Among 11 crystals of four elements, the task is to find one with a band gap of 2.03 eV, within 0.10 eV. The band gap is calculated with HSE06@PBE in GPAW, one candidate at a time. The structures used here come from an earlier relaxation with PBE.

For each candidate, the mean atomic mass is already known and is given in the following table.

| candidate | mean atomic mass (u) |
|---|---|
| Cs3SbAsCl9 (P3m1) | 65.32 |
| Sr6BiSbN2 (Fm-3m) | 88.45 |
| Na2TaNbO6 (P4mm) | 41.58 |
| BeCd2Se2S (Imm2) | 70.64 |
| Mg4CdSe4S (Imm2) | 55.76 |
| NaLiAg2O2 (C2/c) | 46.28 |
| Na2LiBi3S6 (C2/m) | 72.68 |
| Li4H3IO3 (P2_1/m) | 18.70 |
| BaSr2Sn3O9 (P-3m1) | 54.18 |
| Si2SnCO8 (P3) | 26.24 |
| YGaIn2O6 (R3) | 48.43 |

For crystals of four elements, earlier results indicate that the band gap is mostly smaller where the mean atomic mass is higher. The choice of candidates follows this trend.

1. The search begins with Mg4CdSe4S. Its band gap is 3.04 eV.
2. This is too high, so the next candidate has a higher mean atomic mass: Na2LiBi3S6, whose mean atomic mass is 72.68 u. It gives 2.07 eV.

With this result, the search for a crystal near 2.03 eV is complete.